### Screening crystals that contain silver by band gap

We want to find, among 8 crystals that contain silver, one with a band gap of 0.655 eV give or take 0.030 eV. Each candidate is calculated in turn using Quantum ESPRESSO 7.5 with LDA. The structures used here were relaxed beforehand with HSE06. Each candidate's mean atomic mass is available from the outset and is listed below.

| candidate | structure | mean atomic mass (u) |
|---|---|---|
| AgGaS2 | P3m1 | 60.4 |
| Ag2HgGeSe2S2 | Fmm2 | 88.9 |
| CdAg2GeSe2S2 | Fmm2 | 77.9 |
| AlGaAg2S4 | P3m1 | 55.1 |
| MgAg2GeSe2S2 | Fmm2 | 66.8 |
| AlAgS2 | P3m1 | 49.7 |
| AgInTe2 | I-42d | 119.5 |
| ZnAg2GeSe2S2 | Fmm2 | 72.0 |

For crystals that contain silver, earlier calculations suggest that as mean atomic mass rises, band gap tends to fall. The choice of the next candidate follows this trend.

For ZnAg2GeSe2S2, the first candidate, we get 0.000 eV.

Too low, so we pick a candidate with a lower mean atomic mass. AlAgS2 has 49.7 u and gives 1.559 eV.

From the last two results, a linear estimate gives a mean atomic mass of about 62.6 u. AgGaS2, at 60.4 u, is the closest remaining candidate, and the calculation gives 0.663 eV.

This is the crystal we were looking for, and the search ends here.